The minimum direct gap of Ta3NbO10 (Cm) is to be brought to 2.14 eV, within 0.04 eV, by adjusting the biaxial strain in the (001) plane. All runs use PBEsol in GPAW 26.7.0. Only the settings -1.6, -0.8, 0, +0.8 and +1.6 % are accessible to the calculations.

A first calculation is made at 0 %, with the result 1.87 eV. Since the value is too low and the direction is not yet known, +1.6 % is tried next. The result is 1.75 eV. The change moved away from the target. The next run is therefore made on the opposite side, at -0.8 %, and yields 2.14 eV. The value is sufficiently close to the target of 2.14 eV, and the search is complete after three runs.